## Adjustment of the volume per atom of Nd2Zn3Tl3 (Pmmm) by variation of biaxial strain in the (010) plane

This section determines the biaxial strain in the (010) plane required for Nd2Zn3Tl3 (Pmmm) to reach a volume per atom of 24.75 Å³ within 0.03 Å³. All runs were performed in UPET 0.3.1 at the PET-OMat-S level. Of all conceivable settings, runs are possible only at -1.6, -0.8, 0, +0.8 and +1.6 %.

An initial calculation at -0.8 % resulted in 24.41 Å³.

As the result is too low and stretching a crystal usually gives it more volume, the search was moved accordingly. With +0.8 %, 24.74 Å³ was obtained.

The required value of 24.75 Å³ is reproduced within the tolerance. No further settings were tried.